## Screening crystals of space group P3m1 that contain selenium by band gap

One at a time, 9 crystals of space group P3m1 that contain selenium are calculated with PW91 in FLEUR MaX-R8.1 until one has a band gap of 0.5 eV, within 0.1 eV. Relaxation of the structures was done first, with PBEsol.

Below are the candidates and their already known mean atomic mass.

```
candidate,mean atomic mass (u)
Zn2SeS,60.45
Zn2TeSe,84.33
Pb2TeSe,155.24
Cd4Hg2Te3Se3,122.54
CdHgTeSe,129.89
ZnCdTeSe,96.09
ZnHgSe2,105.98
MgHgSe2,95.71
Mg2SeS,39.91
```

Earlier results suggest a rule for crystals of space group P3m1 that contain selenium. Those with a higher mean atomic mass mostly show a smaller band gap, and the next candidate is picked accordingly.

The first candidate is Cd4Hg2Te3Se3, with a band gap of 0.0 eV. Too low. The next candidate should have a lower mean atomic mass, so ZnHgSe2 (105.98 u) is tried. It gives 0.0 eV. The result falls short. Choosing a lower mean atomic mass leads to Zn2TeSe (84.33 u), which gives 0.5 eV. Having found the crystal that meets the target, the search stops after three runs.